# Biaxial strain in the (001) plane and the volume per atom of Si5Sn2Pb (Cmm2)

For Si5Sn2Pb (Cmm2), the biaxial strain in the (001) plane is sought at which the volume per atom equals 25.4 Å³, with a tolerance of 0.1 Å³. The values are obtained from calculations with GFN1-xTB in tblite 0.8.0. Calculations can be performed only at the following settings: -1, 0, +1 and +2 %.

The first run, at 0 %, gives 25.6 Å³. The result so far is too high. The relation that stretching a crystal usually gives it more volume determines the side on which the search continues, and the calculation at -1 % yields 25.4 Å³. This value lies within the tolerance, and the search concludes.